CsNaPb2Br6 (P4/mmm): dependence of the band gap on pressure

The aim is to find the pressure at which the band gap of CsNaPb2Br6 (P4/mmm) equals 1.944 eV to within 0.009 eV. Calculations were performed with HSEsol in VASP. Prior to these calculations, the crystal structures were relaxed with PBEsol. The computed settings are restricted to 0, 1, 2 and 3 GPa.

A first run was made at 0 GPa. It gives 2.163 eV. A value that is too high at the very end of the range leaves only the settings on one side to be tried, and the search accordingly moved to 2 GPa, where the result was 1.939 eV. This is within the tolerance, and the search ends after two runs.